# Finding the right substitution energy among mercury-doped crystals that contain phosphorus

Which of 11 mercury-doped crystals that contain phosphorus had a substitution energy of 1.518 eV, within 0.080 eV? The substitution energy was calculated for one candidate at a time with PET-MAD-S 1.6 in UPET 0.3.1. Previous calculations supplied the starting point, namely the distance to the site's neighbours of each candidate, listed here.

| candidate | crystal structure | defect | mean distance to neighbours (Å) |
|---|---|---|---|
| In6SbP5 | Pm | Hg-doped, cell of 24 atoms | 2.55 |
| Ba3Zn2Au2P4 | P-3m1 | Hg-doped, cell of 44 atoms | 2.68 |
| Al3GaAsP3 | Pmm2 | Hg-doped, cell of 32 atoms | 2.51 |
| AlGaSbP | I2_12_12_1 | Hg-doped, cell of 32 atoms | 2.65 |
| AlGa3PN3 | P3m1 | Hg-doped, cell of 32 atoms | 2.27 |
| In5As3P2 | Imm2 | Hg-doped, cell of 30 atoms | 2.60 |
| AlGa5As2P4 | P3m1 | Hg-doped, cell of 36 atoms | 2.52 |
| Al4AsP3 | Amm2 | Hg-doped, −1.2% biaxial strain in the (001) plane, cell of 32 atoms | 2.51 |
| Al5GaPN5 | P3m1 | Hg-doped, cell of 36 atoms | 2.27 |
| GaP | wurtzite | Hg-doped, cell of 36 atoms | 2.48 |
| AlGaAsP | Pmm2 | Hg-doped, cell of 32 atoms | 2.54 |

This rule held for mercury-doped crystals that contain phosphorus in earlier results: those with a larger distance to the site's neighbours mostly had a lower substitution energy. It shaped the order of the search.

The calculation for Hg-doped Al4AsP3, the first candidate, gave 2.127 eV. That was too high, so the next candidate had a larger distance to the site's neighbours: Hg-doped In6SbP5, with 2.55 Å. It gave 1.200 eV. A straight line through the last two results put the target at a distance to the site's neighbours of about 2.54 Å. Of the remaining candidates, Hg-doped AlGaAsP came nearest, with 2.54 Å, and it gave 1.981 eV. Here the trail went cold. The wanted crystal, going by the results and the rule that had shaped the search, needed a distance to the site's neighbours between 2.54 Å and 2.55 Å. Every candidate still waiting to be tried fell outside those bounds. Of all the crystals computed, Hg-doped In6SbP5's value of 1.200 eV had been the closest.